Screening of crystals that contain titanium by density

This entry records a search among 13 crystals that contain titanium for one with a density of 6.287 g/cm³, to within 0.200 g/cm³. Candidates are calculated one after another using PBE in VASP 6.6.1. For all candidates, the mean atomic mass is available in advance. The values are as follows.

| candidate | mean atomic mass (u) |
|---|---|
| Hf4Ti2C3N3 (Pm) | 74 |
| TiSiO4 (P-6m2) | 23 |
| SrTi2PbO6 (I4mm) | 49 |
| PbTiO3 (Imma) | 61 |
| TiMo4 (Fmmm) | 86 |
| TiSiO4 (P2_1/c) | 23 |
| TiAlWC (P6_3mc) | 68 |
| TiTa2Al9 (Fmmm) | 54 |
| TiTaC (P3m1) | 80 |
| Ti3InN (Pm-3m) | 54 |
| Cs2MgTiBr6 (P-3m1) | 82 |
| TiAl3Pt2 (P-3m1) | 86 |
| ScTiN2 (Pmmn) | 30 |

The choice is guided by a trend seen in earlier results for crystals that contain titanium: where the mean atomic mass is higher, the density is mostly higher as well.

1. The search began with TiSiO4 (P-6m2). Its density came out as 1.853 g/cm³.
2. The result falls short of the target. The next candidate is therefore PbTiO3, whose mean atomic mass is higher at 61 u. Its result was 8.055 g/cm³.
3. Drawing a straight line through the previous two results pointed to a mean atomic mass of about 50 u. Among those left, SrTi2PbO6 (49 u) was closest. Its result was 6.285 g/cm³.

This identifies the crystal in question, and no further candidates were examined.